# The volume per atom across crystals that contain ruthenium and the search for a match

Among 14 crystals that contain ruthenium, we look for one with a volume per atom of 15.19 Å³, within 0.10 Å³, calculating the volume per atom with SevenNet-0 in SevenNet 0.13.0 for one candidate at a time.

The mean atomic mass of each candidate is already available, as the following table shows.

| candidate | structure | mean atomic mass (u) |
|---|---|---|
| Ni2Pt4IrRuSi8 | Cm | 88.5 |
| Nb2CuRu | Cmmm | 87.6 |
| Ru2Pb3O7 | I4/mmm | 78.0 |
| LaTiRuSnO6 | F-43m | 50.3 |
| La2AlRuO6 | Fm-3m | 50.2 |
| V3Ru | Fm-3m | 63.5 |
| HfRuPb2O6 | P4/mmm | 79.0 |
| AlCoAgRu | F-43m | 73.7 |
| Co2NiRuSi4 | R-3m | 48.7 |
| PtRuSiGe | Pmn2_1 | 99.2 |
| NiRu3Si4 | Pm | 59.3 |
| La3Fe4Ru4B6 | Fmm2 | 65.2 |
| Al2NiRu | P4/mmm | 53.4 |
| ScZrRu6C2 | P4/mmm | 76.7 |

For crystals that contain ruthenium, earlier results indicate that the volume per atom is mostly larger where the mean atomic mass is higher. We rely on this when choosing candidates.

First in line is V3Ru. Its volume per atom is 13.43 Å³.

To bring the result up, we pick a crystal with a higher mean atomic mass, namely Ni2Pt4IrRuSi8 (88.5 u), and obtain 14.27 Å³.

The result falls short of the target, which points to a higher mean atomic mass. We therefore take PtRuSiGe (99.2 u) and obtain 15.19 Å³.

With 15.19 Å³, PtRuSiGe lies close enough to 15.19 Å³, and the search ends after three runs.